The search is for a crystal among 11 crystals of space group Imm2 that contain sulfur whose band gap is 1.3 eV, within 0.1 eV. Candidates are calculated one at a time with LAK in VASP 6.6.1. The structures entering these calculations are those obtained earlier by relaxation with PBEsol. The mean atomic mass of each candidate is already known and is listed below.

| candidate | mean atomic mass (u) |
|---|---|
| MgZn2S3 | 41.87 |
| Cd2SnTeS2 | 89.21 |
| Sn2SeS3 | 68.76 |
| Mg3TeSeS | 51.92 |
| Hg2SnTeS2 | 118.60 |
| Zn3TeSeS | 72.46 |
| SnPb2TeS2 | 120.80 |
| Ga2Sb2Te4SeS | 100.44 |
| WSnTe2S2 | 103.64 |
| Cd3TeSeS | 95.98 |
| In2Sb2Te4SeS | 109.46 |

Among crystals of space group Imm2 that contain sulfur, a higher mean atomic mass has mostly gone together with a smaller band gap in earlier results, and the choice of candidates follows this trend.

First, Hg2SnTeS2 is calculated. Its band gap comes out as 0.0 eV. The value falls short of the target, so the search moves to a lower mean atomic mass, taking Cd3TeSeS (95.98 u). Its result is 1.3 eV. This crystal is therefore the one sought, and the search ends.